This entry follows a search through 11 crystals of three elements for a Debye temperature of 421 K, within 20 K. Each candidate is calculated in turn with PBEsol, using the unnamed code. We already have the mean atomic mass for all candidates, as shown here:

| candidate | structure | mean atomic mass (u) |
|---|---|---|
| TiVC | P4/nmm | 36.9 |
| TaNbN2 | Amm2 | 75.5 |
| AlIn6Sb7 | R3 | 112.0 |
| NbNi2Si2 | I4/mmm | 53.3 |
| LuIn3C3 | P6_3/mmc | 79.4 |
| Sc2AlN3 | I4/mmm | 26.5 |
| Al2AsP | P-6m2 | 40.0 |
| TiSiO4 | F-43m | 23.3 |
| ScGa3C3 | P6_3/mmc | 41.5 |
| Y3NbO7 | Cmcm | 42.9 |
| Ti3CrN4 | Pm-3m | 31.5 |

Since earlier results for crystals of three elements show a higher mean atomic mass mostly going with a lower Debye temperature, the search follows that pattern when choosing candidates. The search begins with TiSiO4, at 456 K. That is too high, so next comes a crystal with a higher mean atomic mass: Sc2AlN3, at 26.5 u. It gives 944 K. The rule of thumb fails for Sc2AlN3, whose result is further from the target. So the mean atomic mass alone isn't enough, and the search continues. Since that is too high, we pick LuIn3C3, whose mean atomic mass is higher at 79.4 u. Its result is 408 K. That fits, so the search stops with this crystal.